## Which biaxial strain in the (001) plane gives Re2MoSe4 (P1) the wanted strain normal to the plane

At which biaxial strain in the (001) plane does the strain normal to the plane of Re2MoSe4 (P1) reach -0.148 %, within 0.030 %? We answer this with PET-OMat-S+D3(BJ) calculations in UPET. Our setup supports runs at -1.6, -0.8, +0.8 and +1.6 % only.

At +1.6 %, the first calculation yields -0.264 %. The current result is too low, and a crystal that is stretched in a plane usually gets thinner across it. The next run therefore uses +0.8 % and yields -0.127 %. The target of -0.148 % is met within the tolerance, so no further run is needed. An interpolation between the runs places a value of exactly -0.148 % near +0.923 %.